On finding a specified volume per atom among crystals that contain cadmium

One of 12 crystals that contain cadmium is to be identified whose volume per atom comes to 25.168 Å³, within 0.800 Å³. The candidates are calculated in turn with PBE in VASP. The mean atomic mass of each candidate is already known and is listed in the following table.

\begin{tabular}{lrr}
\hline
candidate & structure & mean atomic mass (u) \\
\hline
Ho7ErCd3Fe & P6\_3mc & 142.90 \\
MgZnCd2Te3Se & Pm & 97.03 \\
CdPbS2 & R3m & 95.93 \\
ZnBe10CdO12 & P1 & 19.16 \\
Cd2P3I & C2/c & 74.11 \\
Zn3CdHg2Se3S3 & Cm & 86.90 \\
Zn3CdTe2SeS & Pmm2 & 84.35 \\
ZnCd3TeSe2S & Pm & 90.03 \\
MgCdCo4O6 & Cm & 39.04 \\
Cd2BiCl & P-6m2 & 117.31 \\
SrCdPCl & Pmm2 & 66.61 \\
Mg10Al3Cd & Cm & 31.17 \\
\hline
\end{tabular}

In earlier results for crystals that contain cadmium, the mean atomic mass and the volume per atom mostly rise together, a higher mean atomic mass corresponding to a larger volume per atom. This trend directs the search. Mg10Al3Cd is calculated first and gives 21.741 Å³. This is too low, so a crystal with a higher mean atomic mass is taken next: MgCdCo4O6, with a mean atomic mass of 39.04 u. It gives 12.660 Å³. Contrary to expectation, the calculation for MgCdCo4O6 moves the result away from the target. The mean atomic mass is therefore not decisive by itself. The search is continued. Being below the target, the result points to a crystal with a higher mean atomic mass. For CdPbS2, with 95.93 u, the calculation gives 30.789 Å³. By a linear estimate, the target corresponds to a mean atomic mass of about 78.29 u. The candidate nearest to this, Cd2P3I at 74.11 u, yields 24.736 Å³. Since this crystal matches the target of 25.168 Å³, the search concludes with it.